Goal: a uniaxial stress of 1.274 GPa for MoSe2 (P6_3/mmc), within 0.300 GPa, by tuning the strain along [11-20] under uniaxial stress. Calculations: PBE+D3(BJ) in VASP. The settings open to me are -1.5, -0.75, +0.75 and +1.5 %, and nothing else.

At −0.75 % the result is −1.350 GPa. Result is too low. From physics, more stretching needs more tensile stress. Next I ran +1.5 %, and it gave 2.448 GPa. Drawing a straight line through the last two points puts the target near +0.80 %. At +0.75 %, the nearest available, the result is 1.264 GPa. This is within tolerance, so the search ends after three runs.